### Screening crystals that contain sodium by effective electron mass

This part looks for a crystal among 10 crystals that contain sodium whose effective electron mass is 0.378 mₑ, with a tolerance of 0.010 mₑ. Candidates are calculated one after the other with r2SCAN, using GPAW. The band gap of each candidate is already known from earlier calculations and is listed in the table below.

| candidate | structure | band gap (eV) |
|---|---|---|
| BaNaTiNbO6 | F-43m | 2.1 |
| NaBiSO | I4_1md | 0.6 |
| NaBrO3 | R3m | 3.8 |
| Na2TaNbO6 | Fm-3m | 2.4 |
| Na2AgSbBr6 | Fm-3m | 1.0 |
| Na2HgS2 | I4/mmm | 2.0 |
| Cs2NaYF6 | Fm-3m | 8.1 |
| NaNbN2 | R-3m | 1.3 |
| Na2CdSe2O6 | R-3m | 4.3 |
| Na2BiSbO6 | R3 | 2.3 |

The choice of candidates was guided by a trend seen in earlier results for crystals that contain sodium: those with a larger band gap mostly have a larger effective electron mass. The search starts with Na2CdSe2O6, which gives 0.694 mₑ. Since the result is above the target, a crystal with a smaller band gap is chosen next. This is Na2AgSbBr6, whose band gap is 1.0 eV, and it gives 0.277 mₑ. The last two results give a straight line. The target lies at a band gap of about 1.8 eV. Of the candidates left, Na2HgS2 is closest (2.0 eV). It gives 0.375 mₑ. The result is within the tolerance, which means this crystal is the answer, found after three runs.